For SiO2 (Fd-3m), the strain along [001] under uniaxial stress is to be found at which the volume per atom equals 17.74 Å³ to within 0.01 Å³. The question is answered by calculations with PBE, using SIESTA. No settings other than 0, +1.2, +2.4 and +3.6 % were considered in the calculations.

First, a run at 0 % is performed, giving 17.67 Å³. The next run used +2.4 %, which gave 17.74 Å³. This setting was chosen on the side indicated by physics, since stretching a crystal usually gives it more volume and the preceding value was too low. This value lies within the tolerance, so the search was concluded after two runs.